We sought which of 11 crystals of space group R32 has an elastic constant C11 of 220.00 GPa, within 10.00 GPa, calculating the elastic constant C11 one candidate at a time with SevenNet-l3i5 in SevenNet.

For each candidate, the table below gives the volume per atom obtained in earlier calculations.

| candidate | volume per atom (Å³) |
|---|---|
| HgPbO3 | 15.28 |
| PtRu5 | 14.23 |
| Li5Bi | 20.33 |
| RbZn2BO3F2 | 17.91 |
| AlInS3 | 20.19 |
| LaIn3B4O12 | 11.94 |
| AlInO3 | 10.90 |
| AlInSe3 | 23.86 |
| MnSnO3 | 12.54 |
| NbCrWN3 | 10.01 |
| Ca2SiCO6 | 13.54 |

Among crystals of space group R32, a larger volume per atom has mostly gone with a lower elastic constant C11 in earlier results, and the choice of candidates is guided by this.

The first candidate is AlInS3, with a calculated elastic constant C11 of 133.09 GPa. Being too low, this led us to a candidate with a smaller volume per atom, namely RbZn2BO3F2 (17.91 Å³), for which the calculation gives 93.66 GPa. This result for RbZn2BO3F2 goes against the rule of thumb, moving away from the target, and so the volume per atom cannot be all that matters. Since the result falls short of the target, we moved to a smaller volume per atom and calculated Ca2SiCO6 (13.54 Å³), obtaining 139.02 GPa. As the result is too low, AlInO3 was taken next because of its smaller volume per atom, 10.90 Å³, and it gives 333.44 GPa. A linear estimate from the last two results places the target near a volume per atom of 12.44 Å³. The closest remaining candidate is MnSnO3, with 12.54 Å³. It gives 217.95 GPa. With this result, the search has found the crystal it was looking for, after five runs.